The aim here is to find the biaxial strain in the (010) plane at which Zr3Hf3C2N2 (Pm) has a volume per atom of 14.66 Å³, within 0.03 Å³, using PET-OMAD-S calculations in UPET 0.3.1. The permitted settings are fixed at -0.8, 0, +0.8 and +1.6 %, and no other values can be requested.

The search begins with a run at 0 %. The result is 14.39 Å³. At this point the result is too low. It is known that stretching a crystal usually gives it more volume, so the search moves to +1.6 %, obtaining 14.73 Å³. The target lies between the results at 0 % and +1.6 %, so the next run is at +0.8 %, between the two. It gives 14.56 Å³. As the neighbouring settings +0.8 % and +1.6 % bracket 14.66 Å³ but both miss the tolerance, the search closes without a result. The nearest value is 14.73 Å³, obtained at +1.6 %, and a straight line between the two results meets the target at approximately +1.27 %.

The following table records each of the runs in turn, from first to last.

| strain (%) | volume per atom (Å³) |
|---|---|
| 0 | 14.39 |
| 1.6 | 14.73 |
| 0.8 | 14.56 |